Which of 12 crystals of space group I-4 has a density of 6.66 g/cm³, within 0.07 g/cm³? To find out, we run LDA calculations in CP2K, one candidate per run. The table gives the mean atomic mass for all the candidates, known beforehand.

| candidate | mean atomic mass (u) |
|---|---|
| CuAgHgSnSe4 | 100.8 |
| Ga4BiSb2P | 95.3 |
| Zn2GePbP4 | 66.8 |
| SiGe5N8 | 35.9 |
| YInAg2S4 | 68.5 |
| ZrSnSe4 | 87.6 |
| In2CuAgSe4 | 89.6 |
| Cd2GeSnAs4 | 89.5 |
| ZnIn2Se4 | 87.3 |
| In2HgTe4 | 134.4 |
| ZnCuAgGeS4 | 54.7 |
| YAlIn2N4 | 50.2 |

Earlier results for crystals of space group I-4 show that those with a higher mean atomic mass mostly have a higher density, so we use that to choose. The first candidate is ZnCuAgGeS4, and it gives 4.79 g/cm³. Below the target. Next is In2HgTe4, whose mean atomic mass is higher at 134.4 u, giving 6.61 g/cm³. This is the crystal that meets 6.66 g/cm³, and we stop.